We are looking for a crystal among 13 crystals that contain indium whose mean nearest-neighbour distance is 2.68 Å, to within 0.03 Å. Each candidate is calculated with PBE+D3 in CP2K 2026.2, one after the other. Below is the mean atomic mass of each candidate, which is available before any of the new calculations.

```json
[
  {"candidate": "Ga3InP4 (Amm2)", "mean atomic mass (u)": 56},
  {"candidate": "In6AsP5 (P3m1)", "mean atomic mass (u)": 77},
  {"candidate": "Al3InSb2AsP (Cm)", "mean atomic mass (u)": 68},
  {"candidate": "Ga2InN3 (Cmc2_1)", "mean atomic mass (u)": 49},
  {"candidate": "Al5In (P2/m)", "mean atomic mass (u)": 42},
  {"candidate": "AlIn2Sb3 (Imm2)", "mean atomic mass (u)": 104},
  {"candidate": "AlGaIn2O6 (Cm)", "mean atomic mass (u)": 42},
  {"candidate": "LuAlGaInO6 (Cm)", "mean atomic mass (u)": 48},
  {"candidate": "AlInP2 (R3m)", "mean atomic mass (u)": 51},
  {"candidate": "In6Te4Se3S2 (Cm)", "mean atomic mass (u)": 100},
  {"candidate": "AlIn3SbN3 (R3m)", "mean atomic mass (u)": 67},
  {"candidate": "AlInAsN (Pmm2)", "mean atomic mass (u)": 58},
  {"candidate": "In2Si2O7 (C2/m)", "mean atomic mass (u)": 36}
]
```

Within crystals that contain indium, earlier results link a higher mean atomic mass to a larger mean nearest-neighbour distance in most cases. This relation shapes the choice of candidates.

1. Our first calculation was for Ga2InN3. Its mean nearest-neighbour distance is 2.00 Å.
2. The result is below the target, which points to a crystal with a higher mean atomic mass. Next is In6Te4Se3S2 (100 u), giving 2.67 Å.

That matches the target of 2.68 Å within the tolerance, and the search ends after two runs.